Target: a strain normal to the plane of 0.86 % for AlInSbP (Pmm2), within 0.20 %. Setting: biaxial strain in the (001) plane. Method: PBE in GPAW 26.7.0. Calculations are available only at -2, -1, +1 and +2 %.

The first run, at +1 %, gives -1.03 %. So far the value is too low. The next setting is -2 %, chosen because a crystal that is stretched in a plane usually gets thinner across it. It gives 1.98 %. A straight line through the last two runs reaches the target at about -0.9 %. The nearest available setting is -1 %. It gives 0.99 %. The run at -1 % gives 0.99 % and meets the target.

The table below lists all runs in the order in which they were made.

| strain (%) | normal strain (%) |
|---|---|
| 1 | -1.03 |
| -2 | 1.98 |
| -1 | 0.99 |